For Al5C3N (P6_3/mmc), the strain along [0001] under uniaxial stress is varied until the volume per atom comes to 11.27 Å³ within 0.01 Å³. Runs use VASP with PBEsol. Each run must use one of the following settings: -2, -1, 0, +1 and +2 %.

The first run, at 0 %, gives 11.12 Å³. The current value is too low. Since stretching a crystal usually gives it more volume, the next run uses +1 %, which gives 11.20 Å³.

Drawing a straight line through the last two runs puts the target at about +1.9 %. The run at +2 %, nearest to it, gives 11.27 Å³. This is within the tolerance, so the search ends.